Search among 11 crystals that contain lead for a formation energy of −0.648 eV/atom, within 0.100 eV/atom. Each formation energy is calculated separately, with r2SCAN in the unnamed code.

We start from known values. Earlier calculations give the following mean nearest-neighbour distance for the candidates:

| candidate | structure | mean nearest-neighbour distance (Å) |
|---|---|---|
| ZnPb3 | P6_3/mmc | 3.32 |
| BaHf2PbO6 | P4/mmm | 2.25 |
| NbPb2BiO6 | Amm2 | 2.06 |
| La4SnPb3O4 | I4mm | 2.65 |
| Si2SnPbAs2P2 | Cm | 2.60 |
| Ge15Pb | P3m1 | 2.48 |
| CdCu2PbTeS3 | Cm | 2.41 |
| Zn3PbTe4 | P6_3mc | 2.72 |
| HgSn2Pb3Te6 | C2/m | 3.16 |
| Sr2HfPbO6 | P4/mmm | 2.24 |
| Zn3PbTe4 | P-43m | 2.74 |

The choice rests on earlier results for crystals that contain lead. In these, the mean nearest-neighbour distance and the formation energy mostly rise together.

The search begins with La4SnPb3O4, whose formation energy is −2.358 eV/atom. The value falls short. The choice moves to a larger mean nearest-neighbour distance: HgSn2Pb3Te6, at 3.16 Å. It gives −0.333 eV/atom. The last result is too high. So a crystal with a smaller mean nearest-neighbour distance is next: Zn3PbTe4 (P-43m), with 2.74 Å. It gives −0.394 eV/atom. Since the result is too high, the next candidate has a smaller mean nearest-neighbour distance. This is Zn3PbTe4 (P6_3mc), with 2.72 Å. Its result: −0.429 eV/atom. The search ends without a match. The results so far and the search rule place the wanted mean nearest-neighbour distance between 2.65 Å and 2.72 Å. No untried candidate has a mean nearest-neighbour distance in that range. The closest result was that of Zn3PbTe4 (P6_3mc), at −0.429 eV/atom.